### Adjusting biaxial strain in the (001) plane to reach a chosen density in SnSb (Pmna)

Goal for SnSb (Pmna): find the biaxial strain in the (001) plane that gives a density of 7.36 g/cm³, to within 0.01 g/cm³. Runs are done in VASP 6.6.1 at the PBEsol level. Calculations are limited to -3, -2, -1 and 0 %.

First run at 0 %: 7.23 g/cm³.

So far the value is too low. Known from physics: stretching a crystal usually lowers its density. Next run uses −1 % and gives 7.29 g/cm³.

On a linear estimate the target lies at about −2.2 %. The closest setting that can be run is −2 %: 7.37 g/cm³.

Close enough to 7.36 g/cm³. Stopped after three runs.